Target: a transverse strain of -0.16 % for LiInTl2Cl6 (P-3m1), within 0.02 %, set by strain along [0001] under uniaxial stress. Runs use PET-OMat-S in UPET 0.3.1. Runs can be performed at -2, -1, +1 and +2 % and at no other setting.

Starting at -2 % gives 0.18 %. So far the value is too high, and a crystal that is stretched in one direction usually shrinks across it. This points to -1 %, which gives 0.08 %. By a straight line through the last two results, the target lies at about +1.4 %. Run at the nearest setting, +1 %: -0.10 %. A straight line through the last two runs reaches the target at about +1.7 %. The nearest available setting, +2 %, gives -0.21 %. Between the neighbouring settings +1 % and +2 %, the results pass the target -0.16 % without either coming within the tolerance. Setting +2 % comes closest, with -0.21 %. By linear interpolation the target would be reached at about +1.5 %.